The share of Zr replaced by Sn is varied until the volume per atom of Zr3Hf3O2 (P321), calculated with PBEsol in VASP, lies within 0.1 Å³ of 18.5 Å³. The choice is limited to 0, 33.3, 66.7 and 100 %, since runs are possible only there.

The first run, at 33.3 %, gives 17.3 Å³. A second run is needed to find the direction, as the value is too low. At 100 % it gives 19.4 Å³. Through the last two results, a straight line meets the target at about 71 %, so the next run is at 66.7 %. It gives 18.5 Å³. This is within the tolerance, so the search ends after three runs.